# Looking for the strain along [100] under uniaxial stress that gives ZrSe3 (P2_1/m) the wanted density

Goal for ZrSe3 (P2_1/m): find the strain along [100] under uniaxial stress at which its density reaches 5.65 g/cm³, within 0.01 g/cm³. We calculate this with rev-vdW-DF2 in VASP. The available settings are limited to -0.75, 0, +0.75 and +1.5 %, and the answer must be sought among these.

At 0 % the first run comes out at 5.72 g/cm³.

+1.5 % is the next setting to try, since the current value is too high and stretching a crystal usually lowers its density. It comes out at 5.65 g/cm³.

That is within the tolerance, so the search stops here after two runs.